**Finding the share of S replaced by Se at which Cd4TeS3 (Pmm2) reaches a target volume per atom**

Calculations with PET-OMat-S in UPET 0.3.1 are used to find the share of S replaced by Se at which the volume per atom of Cd4TeS3 (Pmm2) equals 30.3 Å³ to within 0.2 Å³. Only the settings 0, 33.3, 66.7 and 100 % were available for the runs.

At 100 %, the first run yields 31.4 Å³.

A value that is too high at an end of the range leaves just one direction to go. So the search moves to 33.3 %. This run gives 29.4 Å³.

Linear estimation from the last two runs gives about 63 %. Of the available settings, 66.7 % lies nearest, and it yields 30.4 Å³.

Here the tolerance is met, and the search stops after three runs in total.